Identification of a crystal with a specified Young's modulus among crystals that contain tin

Among 14 crystals that contain tin, the one with a Young's modulus of 75.5 GPa, within 7.0 GPa, is sought. The Young's modulus is calculated with MACE-MPA-0 in MACE for one candidate at a time.

For each candidate, the formation energy obtained in earlier calculations is shown below.

```
candidate         structure  formation energy (eV/atom)
TiSnO4                 Pmmm                      -2.467
CuAu2Sn3               C2/m                      -0.134
MgSnSeC                Amm2                       0.028
MoSnSe4                Imma                      -0.331
KGdSn2O6             P4/mmm                      -2.189
LiCo2Sn             Heusler                      -0.043
Si6GeSn4C                Pc                       0.187
CaSnO3     cubic perovskite                      -2.230
BaSn2PbO6             Fm-3m                      -1.924
HfZn4SnO8             F-43m                      -1.928
InNi6Sn              P4/mmm                      -0.119
In2Ni3Sn             P6/mmm                      -0.215
CaSnSO2              P4/mmm                      -1.631
HfAl2SnO6            P4/mmm                      -2.596
```

Candidates are selected using a trend found in earlier results for crystals that contain tin: those with a higher formation energy mostly have a lower Young's modulus. For LiCo2Sn, the first candidate, the calculated Young's modulus is 133.7 GPa. This result is above the target, so a crystal with a higher formation energy is taken next: Si6GeSn4C, whose formation energy is 0.187 eV/atom. It gives 59.8 GPa. From the last two results, a linear estimate points to a formation energy of roughly 0.138 eV/atom. Among those left, MgSnSeC is closest with 0.028 eV/atom. It returns 75.5 GPa. This is within the tolerance around the target of 75.5 GPa, so this crystal is the one sought. The search is ended after three runs.